## Ti3Sb (Pm-3n): setting the mean nearest-neighbour distance by adjusting the strain along [110] under uniaxial stress

The question was at which strain along [110] under uniaxial stress the mean nearest-neighbour distance of Ti3Sb (Pm-3n) reaches 2.6852 Å, to within 0.0004 Å. I've tried to answer it with PBE calculations in Quantum ESPRESSO. Bear in mind that the only settings available for runs are -3, -2, -1 and 0 %.

To begin with I did a run at -3 % and got 2.6785 Å. So far the value had come out too low. As stretching a crystal usually moves its atoms apart, the sensible next step was -2 %, and that run gave 2.6823 Å.

A straight line through the last two runs reaches the target at about -1.2 %. The nearest available setting is -1 %, which gave 2.6850 Å. That falls within the tolerance, so no further runs were needed.